The aim is the biaxial strain in the (001) plane that brings the maximum atomic spin moment of Al3CoNi2 (P4/mmm) to 0.77 μB, within 0.01 μB. Calculations with r2SCAN in VASP 6.6.1 answer this. All crystal structures were relaxed beforehand with PBEsol. The accessible settings are limited to -1, 0, +1 and +2 %.

Starting at 0 %, the result is 0.69 μB. The result is below the target. To find the direction, a second run is made at -1 %, which gives 0.65 μB. From a straight line through the last two results, the target lies at about +2.0 %. We run at +2 %, the nearest setting available, and obtain 0.77 μB. This lies within tolerance, so the search stops after three runs.